Among 8 crystals of four elements, the workflow seeks one with an estimated Vickers hardness within 0.5 GPa of 7.7 GPa, calculating the estimated Vickers hardness with PBE in Quantum ESPRESSO for one candidate at a time. The volume per atom of every candidate is known from earlier calculations and is listed below.

| candidate | structure | volume per atom (Å³) |
|---|---|---|
| Al2GaInP4 | P-4m2 | 22.1 |
| B6As2PN3 | P31m | 9.5 |
| Al2GaAs2P | I-4m2 | 22.6 |
| Al3BAs2P2 | Pmm2 | 19.7 |
| AlGaInSb3 | P3m1 | 32.1 |
| AlGaIn2N4 | Pm | 13.5 |
| Al2B3PN4 | Imm2 | 8.9 |
| B6Sb3AsP2 | P31m | 15.3 |

Earlier results for crystals of four elements indicate that those with a larger volume per atom mostly have a lower estimated Vickers hardness, and the search uses this.

The first candidate is B6As2PN3, with an estimated Vickers hardness of 20.1 GPa. Next, with a larger volume per atom: Al2GaAs2P (22.6 Å³), giving 6.4 GPa. Linear estimate: volume per atom of about 21.4 Å³. Nearest remaining candidate: Al2GaInP4 (22.1 Å³), giving 6.5 GPa. Next, with a smaller volume per atom: Al3BAs2P2 (19.7 Å³), giving 7.7 GPa. This is the crystal being looked for. The search ends after four runs.